Determination of the biaxial strain in the (110) plane yielding a specified strain normal to the plane for BAsO4 (I-4)

A strain normal to the plane of -0.987 %, within 0.100 %, was sought for BAsO4 (I-4) by varying the biaxial strain in the (110) plane. All runs were performed with PET-OMat-S in UPET 0.3.1. Runs are restricted to the settings -1.5, -0.75, +0.75 and +1.5 %.

At -0.75 %, the first calculation yielded 0.560 %. Because a crystal that is stretched in a plane usually gets thinner across it, a value that is too high indicates on which side the next setting should lie. Accordingly, +1.5 % was tried, with a result of -0.998 %. As this falls within the tolerance, no further settings were examined.